### A search among crystals of space group P-4m2 for a crystal with a given maximum zone-centre phonon frequency without LO shift

Among 15 crystals of space group P-4m2, we seek one whose maximum zone-centre phonon frequency without LO shift equals 333 cm⁻¹ within 20 cm⁻¹. The maximum zone-centre phonon frequency without LO shift is computed with PET-MAD-S 1.6+D3(BJ) in UPET, for a single candidate per run. The following table gives, for each candidate, the bulk modulus as found in earlier calculations.

| candidate | bulk modulus (GPa) |
|---|---|
| In3CuP2Te2 | 57.84 |
| Cd2SeS | 56.60 |
| Mg2SeS | 53.44 |
| MgZnCl4 | 19.28 |
| ZnHgS2 | 67.28 |
| CdHgI4 | 13.72 |
| MgHgS2 | 58.88 |
| Hg2SeS | 52.65 |
| GaIn5P6 | 68.78 |
| GaIn5Sb6 | 45.32 |
| Al2SbAs | 59.76 |
| GaIn2As2P | 63.40 |
| GePbC2 | 130.65 |
| B2PN | 238.81 |
| Zn2SeS | 70.21 |

To guide the choice, we rely on a trend seen in earlier results for crystals of space group P-4m2: where the bulk modulus is higher, the maximum zone-centre phonon frequency without LO shift is mostly higher as well.

1. Run 1: CdHgI4, which gives 163 cm⁻¹.
2. The result is below the target. We therefore choose a candidate with a higher bulk modulus, namely In3CuP2Te2 (57.84 GPa), and obtain 310 cm⁻¹.
3. From a linear estimate through the two most recent results, the target should lie at a bulk modulus of about 64.74 GPa. The next candidate is GaIn2As2P, with 63.40 GPa, and it gives 340 cm⁻¹.

The search is complete: this is the crystal we were after, found after three runs.